Which biaxial strain in the (0001) plane gives BeO (wurtzite) the mean nearest-neighbour distance we want?

We want to know at which biaxial strain in the (0001) plane the mean nearest-neighbour distance of BeO (wurtzite) comes to 1.6391 Å, allowing 0.0009 Å either way. r2SCAN calculations in VASP will tell us. In this exercise, calculations are limited to -1.5, -1, -0.5 and 0 %.

At -1 %, the first calculation gives 1.6325 Å.
At this point the result is too low, and stretching a crystal usually moves its atoms apart. The search therefore continues with 0 %, which yields 1.6448 Å.
A straight line through the last two runs reaches the target at about -0.46 %. The nearest available setting is -0.5 %, which gives 1.6386 Å.
That meets the target of 1.6391 Å within the tolerance, and the search ends.